### Screening films that contain selenium by ionisation energy

This entry follows a search among 13 films that contain selenium for an ionisation energy of 5.34 eV, to within 0.06 eV. Each candidate was calculated in turn with r2SCAN in the unnamed plane-wave code. Be aware that the structures were not relaxed with the same method. The relaxation was done earlier with PBE. Previous calculations already provide the band gap for all candidates. They are collected in the table.

| candidate | crystal structure | film | band gap (eV) |
|---|---|---|---|
| K2Au2GeSe4(010) | Fddd | 10.5 Å | 1.74 |
| Li3PSe2S2(100) | P-42_1m | 15.4 Å | 2.15 |
| Nb2Se3(010) | P2_1/m | 3.4 Å | 0.17 |
| BiSbSe3(100) | Pnma | 17.4 Å | 1.18 |
| Pb6Te2SeS3(100) | C2/m | 13.2 Å | 1.21 |
| MgZn3Se2S2(11-20) | P3m1 | 10.0 Å | 2.69 |
| Pb3Se2S(001) | Immm | 13.0 Å | 1.24 |
| Pb4SeS3(11-20) | R-3m | 10.7 Å | 0.43 |
| K6Au6Ge3Te4Se8(010) | – | 10 Å, Te at the surface | 1.56 |
| KSbSe2(001) | P2/c | 18.8 Å | 1.43 |
| MgZnSe2(110) | P4/mmm | 10.9 Å | 0.21 |
| NaLaSeO(11-20) | R3m | 4.0 Å | 3.11 |
| Pb4TeSeS2(11-20) | R3m | 6.6 Å | 0.87 |

The choice is guided by earlier results for films that contain selenium. In these, crystals with a larger band gap mostly also have a higher ionisation energy.

The search begins with Pb4TeSeS2(11-20), which gives 4.75 eV. Since the value is too low, the next candidate should have a larger band gap. That is K2Au2GeSe4(010), at 1.74 eV, and it yields 5.33 eV. So this is the crystal we were after, and no further candidates need checking.